# Maximum zone-centre vibration frequency of Ge (diamond) as a function of share of Ge replaced by Si

For Ge (diamond), the share of Ge replaced by Si that gives a maximum zone-centre vibration frequency of 336 cm⁻¹ within 10 cm⁻¹ is determined with Tersoff, using LAMMPS 22 Jul 2025. Only the settings 0, 12.5, 62.5, 75 and 100 % are available for runs.

A first run is made at 62.5 % and gives 497 cm⁻¹.

This is too high, and one run does not show which way to go, so a second run is made at 100 %. It gives 536 cm⁻¹.

The direction of the last step was incorrect. A run on the opposite side, at 12.5 %, gives 411 cm⁻¹.

As the last step fell short, the search continues in the same direction at 0 %, where 330 cm⁻¹ is found.

The target of 336 cm⁻¹ is thereby met within the tolerance. No further runs are needed.